Here we search for one setting. What biaxial strain in the (001) plane brings the volume per atom of CuO (P4_2/mmc) to 11.8 Å³? We accept any result within 0.1 Å³. The runs use GPAW with PBE. The available settings are 0, +1, +2 and +3 %. No values in between can be computed here.

The first run is at 0 %. It gives 11.3 Å³. We are too low at the moment. Recall that stretching a crystal usually gives it more volume. This points us to +2 %, which gives 11.6 Å³. A linear estimate from the last two runs puts the target near +3.3 %. We take the closest setting we have, +3 %. The result is 11.8 Å³. This is within the tolerance, and the search ends. In total we made three runs.

Below, each run appears once, in the order in which it was made.

```
strain (%)  volume per atom (Å³)
0                           11.3
2                           11.6
3                           11.8
```